This search uses r2SCAN in VASP to find the biaxial strain in the (0001) plane at which Zn2GaIn3O8 (R-3m) reaches a volume per atom of 12.46 Å³ within 0.04 Å³. Only a fixed set of settings is available for the runs, namely -2.4, -1.2, 0, +1.2 and +2.4 %.

To start, we try 0 %, which gives 12.18 Å³.

The result so far is too low. Since stretching a crystal usually gives it more volume, the next setting should lie on the side that corrects this, so we ran +1.2 %, which gave 12.36 Å³.

A linear estimate from the last two runs puts the target at roughly +1.9 %. The nearest setting available is +2.4 %, and the run there yields 12.54 Å³.

Here the search stops without success. Settings +1.2 % and +2.4 % sit next to each other, and their results fall on either side of 12.46 Å³, but neither is close enough. The nearer one is +2.4 %, which gave 12.54 Å³. Drawing a straight line between the two results puts the target at roughly +1.9 %.